Question: which of 11 crystals with the zinc-blende structure reaches a bulk modulus of 139 GPa, within 4 GPa? I answer it one calculation at a time, with PET-MAD-S 1.6+D3(BJ) in UPET 0.3.1. Each candidate's mean nearest-neighbour distance, taken from earlier calculations, is shown below.

| candidate | mean nearest-neighbour distance (Å) |
|---|---|
| ZnO | 1.9645 |
| HgTe | 2.8297 |
| SnC | 2.1796 |
| GaP | 2.3474 |
| HgS | 2.5561 |
| GeC | 1.9719 |
| CdSe | 2.6413 |
| AlAs | 2.4479 |
| ZnS | 2.3217 |
| ZnTe | 2.6293 |
| InP | 2.5441 |

Among crystals with the zinc-blende structure, a larger mean nearest-neighbour distance has mostly gone with a lower bulk modulus in earlier results. This guides my choice.

I begin with AlAs and get a bulk modulus of 70 GPa.

That is below the target. Next is GeC, with a smaller mean nearest-neighbour distance of 1.9719 Å. Result: 184 GPa.

A linear estimate gives a mean nearest-neighbour distance of about 2.1598 Å. Among the remaining candidates, SnC is closest with 2.1796 Å. It gives 138 GPa.

This is the crystal I was looking for.